## Looking through crystals of space group Pm for the right minimum direct gap

Here is how I searched 12 crystals of space group Pm for a minimum direct gap of 2.2 eV, to within 0.1 eV. Each candidate was calculated separately with LAK in VASP. Before these calculations I had relaxed the crystal structures with PBEsol.

For guidance I used the known mean atomic mass of each candidate, given in this table.

| candidate | mean atomic mass (u) |
|---|---|
| NaAgH2O2 | 27.48 |
| Al5GaSb6 | 77.93 |
| TaNbO5 | 50.55 |
| Si2GeN4 | 26.40 |
| YAlIn2N4 | 50.19 |
| YSc2AlN4 | 32.73 |
| Al4SbAs2P | 51.31 |
| Al6SbAsP4 | 40.21 |
| BaSnC2S2N2Cl2 | 44.31 |
| Ta3VO10 | 53.84 |
| Ga6SbAsP4 | 61.58 |
| In6SbAsP4 | 84.12 |

From what we already know about crystals of space group Pm, a smaller minimum direct gap usually comes with a higher mean atomic mass. That guided the next pick.

First up was Si2GeN4, at 4.7 eV. Too high. Next I took Ga6SbAsP4, whose mean atomic mass is higher (61.58 u), and got 1.3 eV. The last two points, on a straight line, suggest a mean atomic mass of about 52.27 u. Among those left, Al4SbAs2P is nearest with 51.31 u. It came out at 1.4 eV. As the last result was too low, the search moved to a lower mean atomic mass and took Al6SbAsP4 (40.21 u), giving 1.2 eV. Al6SbAsP4 went the wrong way, contrary to what I expected from its mean atomic mass. So mean atomic mass is only part of the picture, and I continued. As the last result was too low, the search moved to a lower mean atomic mass and took NaAgH2O2 (27.48 u), giving 2.2 eV. So this is the crystal I was looking for, and I stopped after five runs.